Selecting among crystals that contain titanium by their formation energy

Among 13 crystals that contain titanium, we look for one with a formation energy of -1.85 eV/atom, within 0.10 eV/atom, calculating the formation energy with r2SCAN in VASP for one candidate at a time.

We start from the mean nearest-neighbour distance values of the candidates, which earlier calculations have already provided.

| candidate | structure | mean nearest-neighbour distance (Å) |
|---|---|---|
| Ti6AlSn | P-3m1 | 2.851 |
| NaTi2O4 | spinel | 2.034 |
| Ti3Co3SiGe2 | P-6 | 2.405 |
| Ti4NbN5 | I4/m | 2.112 |
| HfTiTa2N4 | P2/m | 2.183 |
| HfTi2MoC4 | P2/m | 2.183 |
| TiMoN2 | R-3m | 2.116 |
| ZrHfTiSiO8 | I-4 | 1.816 |
| Ti2TaW3 | P3m1 | 2.741 |
| Sc2Ti2O7 | Fd-3m | 1.987 |
| Zr2Ti5C3N4 | R3m | 2.170 |
| Ti2Ta2NbVC6 | Amm2 | 2.143 |
| Ba2TiPbO6 | Fm-3m | 2.183 |

Among crystals that contain titanium, a larger mean nearest-neighbour distance has mostly gone together with a higher formation energy in earlier results. This trend guides which candidate we try next.

1. Calculating Ti3Co3SiGe2 first, we find a formation energy of -0.62 eV/atom.
2. Since the value is too high, the next candidate should have a smaller mean nearest-neighbour distance. We chose Ti4NbN5, with 2.112 Å, and found -1.82 eV/atom.

This is close enough to -1.85 eV/atom to satisfy the tolerance, and we take this crystal as the result.